Which of 11 crystals of space group Pmm2 had a mean nearest-neighbour distance of 2.46 Å, within 0.03 Å? To find out, we calculated the mean nearest-neighbour distance of one candidate at a time, using PBEsol in VASP 6.6.1.

The table below lists the mean atomic mass of each candidate, which was already known before the search.

<table>
<tr><th>candidate</th><th>mean atomic mass (u)</th></tr>
<tr><td>TaWMo4P6</td><td>77.9</td></tr>
<tr><td>ScTaGa2</td><td>91.3</td></tr>
<tr><td>NiCu4PdSn2</td><td>82.1</td></tr>
<tr><td>LiInSn2O6</td><td>45.5</td></tr>
<tr><td>ZrTiMo2N4</td><td>48.4</td></tr>
<tr><td>ZrHf2SnO8</td><td>57.9</td></tr>
<tr><td>Fe3Co4Ni4Pt</td><td>69.4</td></tr>
<tr><td>Ca2Zn2S3O</td><td>40.4</td></tr>
<tr><td>Zr3Hf4Sn</td><td>138.3</td></tr>
<tr><td>Fe2PdPt</td><td>103.3</td></tr>
<tr><td>Al2GaBSb4</td><td>77.7</td></tr>
</table>

Our choice was guided by earlier results for crystals of space group Pmm2. In those, a higher mean atomic mass had mostly come with a larger mean nearest-neighbour distance. We started with ZrHf2SnO8. Its mean nearest-neighbour distance was 2.05 Å. The last value was too low, so we looked for a higher mean atomic mass. With 91.3 u, ScTaGa2 fit, and it gave 2.81 Å. Using a linear estimate from the last two results, we expected the target at a mean atomic mass of about 75.9 u. Among the remaining candidates, Al2GaBSb4 was nearest, at 77.7 u. It gave 2.54 Å. Since the value was too high, the next candidate needed a lower mean atomic mass. We took Fe3Co4Ni4Pt (69.4 u), which gave 2.46 Å. The value lay within the tolerance, so this crystal was the one, and the search was complete after four runs.